## Looking among point defects in crystals that contain oxygen for one with the wanted change in volume per atom

The question here is which of 9 point defects in crystals that contain oxygen has a change in volume per atom of −1.12 %, within 0.20 %. The change in volume per atom is calculated with PBEsol in the unnamed code, one candidate at a time. From earlier calculations, the distance to the site's neighbours of each candidate is already known. Here they are:

```
candidate  crystal structure                                             defect  mean distance to neighbours (Å)
ZrTiO4                  Pmma                         Nb-doped, cell of 48 atoms                           1.9905
In2Si2O7                C2/m                         Ti-doped, cell of 44 atoms                           2.0486
SrTiO3                  P4mm  12.5% Fe, −0.8% biaxial strain in the (001) plane                           1.8838
ZnWO4                   P2/c                         Ag-doped, cell of 24 atoms                           2.2095
VO2                 P4_2/mnm                         Lu-doped, cell of 24 atoms                           2.1445
Mg2ZnO3                P-3m1                         Cu-doped, cell of 48 atoms                           2.1239
K3TaO8                 I-42m                         Ti-doped, cell of 48 atoms                           1.9914
Sr6HfO8                Fm-3m                                           12.5% Br                           3.1150
MgO2                    Pa-3                         Ba-doped, cell of 48 atoms                           2.5294
```

What helps here is that, for point defects in crystals that contain oxygen, earlier results show a larger distance to the site's neighbours mostly going with a larger change in volume per atom. I picked candidates on that basis. Starting with Ag-doped ZnWO4, the result was 3.36 %. Too high, so the search moved to a smaller distance to the site's neighbours. The next candidate, Nb-doped ZrTiO4 with 1.9905 Å, gave 0.83 %. That is too high, so the next candidate has a smaller distance to the site's neighbours: SrTiO3 with 12.5% Fe, with 1.8838 Å. It gave −1.26 %. Since that is close enough to −1.12 %, this crystal is the one the search was meant to find, and the search ends after three runs.